It was to be determined at which strain along [001] under uniaxial stress the transverse strain of GaBi (zinc blende) comes to 0.572 % within 0.060 %. Calculations were performed with the unnamed code at the PBEsol level. No runs can be carried out except at -1.6, -0.8, +0.8 and +1.6 %.

A first calculation was made at +1.6 %, yielding -0.560 %. So far the result is too low. It is known that a crystal that is stretched in one direction usually shrinks across it. Accordingly, +0.8 % is chosen as the next setting, and -0.283 % is obtained. Drawing a straight line through the last two points yields about -1.67 % for the target. The next run was therefore performed at -1.6 %, giving 0.578 %. The tolerance is met, and the search is concluded with three runs in total.

The complete sequence of runs is given in the following table.

```
strain (%)	transverse strain (%)
1.6	-0.560
0.8	-0.283
-1.6	0.578
```